Out of 8 crystals that contain zirconium, we look for a crystal whose elastic constant C44 comes to 174 GPa, allowing 5 GPa. Its elastic constant C44 is computed candidate by candidate with PET-OMat-S in UPET. Before the search begins, it helps to recall the formation energy of each candidate, which earlier calculations have already provided. These values are given in the following table.

```
candidate         formation energy (eV/atom)
ZrHfMoN3 (P3m1)                       -1.282
Zr2Ti5C3N4 (R3m)                      -1.371
Zr5Al2C3 (R-3m)                       -0.762
ZrCdBi2 (R-3m)                        -0.052
ZrCo2Si6 (P-3m1)                      -0.433
ZrCr2N3 (I4/mmm)                      -0.846
ZrTaNb2N4 (P4mm)                      -1.166
ZrNbSiB (R3m)                         -0.497
```

For crystals that contain zirconium, earlier results suggest that the formation energy and the elastic constant C44 tend to move in opposite directions: a higher formation energy mostly comes with a lower elastic constant C44. This guides the choice of candidates.

1. For the first candidate, ZrCr2N3, the elastic constant C44 is found to be 53 GPa.
2. Because the last value is too low, the next candidate should have a lower formation energy. ZrHfMoN3, at -1.282 eV/atom, is chosen and yields 177 GPa.

After two runs, ZrHfMoN3 gives 177 GPa and so satisfies the target of 174 GPa.